**Which of the crystals of three elements has the wanted elastic constant C11?**

Here the question was which of 10 crystals of three elements reaches an elastic constant C11 of 64.8 GPa, to within 10.0 GPa. The candidates were done one after another with PET-OMAD-S in UPET 0.3.1.

Earlier calculations give the mean nearest-neighbour distance for every candidate, listed here:

```
candidate  structure  mean nearest-neighbour distance (Å)
MgZnCu2      Heusler                               2.5936
CdSnSb2          R3m                               2.7805
ZnAl4Pt         I422                               2.6046
Cu4SbAs         P4mm                               2.5042
Zr4AlSn        P-6m2                               2.8662
MgHgTe2         P3m1                               2.7991
ZrNbB4        P6/mmm                               2.0251
CaInGe         P-62m                               2.8967
Nb2SiC        P4/mmm                               2.3933
InPO4       I4_1/amd                               1.6645
```

Earlier results for crystals of three elements show that those with a larger mean nearest-neighbour distance mostly have a lower elastic constant C11. That gives a sensible way to choose which candidate to try.

The first candidate is ZrNbB4, and its elastic constant C11 comes out at 514.1 GPa. This is more than the target, which points toward a larger mean nearest-neighbour distance. CaInGe, with 2.8967 Å, gives 71.0 GPa. That is close enough to 64.8 GPa, so the search stops with this crystal.